My target is a band gap of 4.874 eV for NaCl (rock salt), with a tolerance of 0.009 eV. I vary the biaxial strain in the (110) plane and calculate each setting with PBEsol in Elk. I can only run calculations at the following settings: 0, +0.75, +1.5 and +2.25 %.

My first calculation was at 0 %. The result is 4.993 eV. Since the first value, taken at one end of the available settings, was too high, the remaining candidates all lie on a single side. Next comes +0.75 %, and it gives 4.934 eV.

A straight line through the last two runs reaches the target at about +1.51 %. The nearest available setting is +1.5 %, which gives 4.872 eV. This meets the target within the tolerance, so I concluded the search after three runs.